**Searching crystals that contain tungsten for a wanted mean nearest-neighbour distance**

The task is to find a crystal among 15 crystals that contain tungsten whose mean nearest-neighbour distance is 2.067 Å. A deviation of 0.020 Å is allowed. We calculate one candidate after another with r2SCAN+SOC in the unnamed code.

The mean atomic mass is already known for each candidate. The table lists it.

| candidate | structure | mean atomic mass (u) |
|---|---|---|
| WP | WC type | 107.41 |
| TiNb2WC4 | P3m1 | 58.20 |
| RuW | Cmmm | 142.45 |
| NbWC | P4/nmm | 96.25 |
| TaNb2W5 | I4/mmm | 160.75 |
| Zr2TaWN2 | P4mm | 95.88 |
| TiAgRuW | P4mm | 110.16 |
| TiCuRhW | P4mm | 99.54 |
| W2C | Pnnm | 126.56 |
| AgRu2W | Heusler | 123.46 |
| W2P3 | P-6m2 | 92.12 |
| V3Ga2WC2 | P3m1 | 62.52 |
| HfW2N3 | I4/mmm | 98.03 |
| TiW2N3 | I4/mmm | 76.26 |
| WPb3BrClO5 | Cmcm | 90.98 |

Earlier results for crystals that contain tungsten show a trend. Those with a higher mean atomic mass mostly have a larger mean nearest-neighbour distance. We use this to choose the next candidate. HfW2N3 is calculated first. Its mean nearest-neighbour distance is 2.126 Å. We are above the target. Next is W2P3, with a lower mean atomic mass of 92.12 u. Its result is 2.327 Å. The value for W2P3 is further from the target than before. The mean atomic mass alone does not decide the outcome. We keep searching. We are above the target. Next is TiNb2WC4, with a lower mean atomic mass of 58.20 u. Its result is 2.068 Å. The value agrees with 2.067 Å within the tolerance. So this crystal is the one we wanted.